The formation energy of PdAs2 (C2/c) is to be brought to -0.33 eV/atom, within 0.01 eV/atom, by choosing the share of As replaced by P. Each run is an LDA calculation in the unnamed plane-wave code. We may carry out runs at 0, 25, 50, 75 and 100 % and at no intermediate or additional settings.

The first run, at 100 %, gives -0.51 eV/atom. Since the first run was already at an end of the range and came out too low, all remaining settings lie on one side. 75 % is next and gives -0.44 eV/atom. A straight line through the last two runs reaches the target at about 36 %. The nearest available setting is 25 %, which gives -0.33 eV/atom. Result: 25 % gives -0.33 eV/atom, which meets the target. Three runs were needed in all.